At which pressure does the lattice parameter a of Ga3InO6 (Cm) reach 12.54 Å, within 0.02 Å? Calculations with WC in SIESTA answer this. The possible settings are 0, 2.5, 5 and 7.5 GPa, and no others.

The run at 0 GPa comes first and gives 12.65 Å. 5 GPa is run next, because the value is too high and pressure usually shortens the lattice parameters. It gives 12.44 Å.

A linear estimate from the last two runs puts the target at about 2.6 GPa, so we run the closest setting, 2.5 GPa, and get 12.53 Å. The result is within tolerance, which ends the search after three runs.

In order of execution, the runs were as follows.

| pressure (GPa) | a (Å) |
|---|---|
| 0 | 12.65 |
| 5 | 12.44 |
| 2.5 | 12.53 |